At which share of Ti replaced by Ta does TiB2 (P6/mmm) reach a Young's modulus of 600.14 GPa, within 2.00 GPa? This is answered with PBEsol calculations in VASP. Only the settings 0, 33.3, 66.7 and 100 % are available for calculation.

A first calculation at 66.7 % gives 582.24 GPa.

The result is below the target. A second run at 0 % is needed to find the direction. It gives 604.34 GPa.

The runs at 0 % and 66.7 % lie on either side of the target. The next run, at 33.3 %, gives 598.83 GPa.

This result matches the target of 600.14 GPa within the tolerance. The search ends here, after three runs.